**Setting the volume per atom of Lu2O3 (P-3m1) with the biaxial strain in the (0001) plane: a worked example**

The target is a volume per atom of 12.655 Å³ for Lu2O3 (P-3m1). A deviation of up to 0.020 Å³ is acceptable. We change the biaxial strain in the (0001) plane and calculate with PBEsol in VASP 6.6.1. Only the following settings can be chosen for a run: -1.5, -0.75, 0, +0.75 and +1.5 %.

Our starting point is 0 %. There the calculation gives 12.575 Å³. The current value is too low. Here the physics helps, since stretching a crystal usually gives it more volume. The next setting is therefore +1.5 %. It gives 12.738 Å³. Draw a straight line through the last two runs. It reaches the target at about +0.74 %. The nearest available setting is +0.75 %, which gives 12.658 Å³. This result is within the tolerance. No more runs are needed.